Our goal is a crystal with a formation energy of -1.4146 eV/atom, within 0.0800 eV/atom, chosen from 12 crystals of space group I-42m. The calculations use SevenNet-l3i5+D3(BJ) in SevenNet 0.13.0, and we run them for one candidate at a time.

For each candidate, the mean atomic mass is already available. The table below lists it.

| candidate | mean atomic mass (u) |
|---|---|
| ScAl2BiO6 | 40 |
| Cs3TaO8 | 59 |
| NaLaPb2O6 | 67 |
| CaTi2PbO6 | 44 |
| K3TaO8 | 36 |
| CdAu2GeSe4 | 112 |
| Zn2AlAgS4 | 49 |
| NaLaSn2O6 | 50 |
| ZrHf2TiS8 | 63 |
| Rb3TaO8 | 47 |
| NaLaTi2O6 | 35 |
| LuScIn2O6 | 55 |

Let us use what is already known about crystals of space group I-42m. For these crystals, earlier results show that a higher mean atomic mass mostly comes with a higher formation energy, and this helps us decide which candidate to try.

1. First we take Cs3TaO8, for which the formation energy is -1.4958 eV/atom.
2. Too low. So the next pick has a higher mean atomic mass. ZrHf2TiS8, with 63 u, gives -1.4070 eV/atom.

Because this result is within the tolerance, this crystal is the one we were looking for.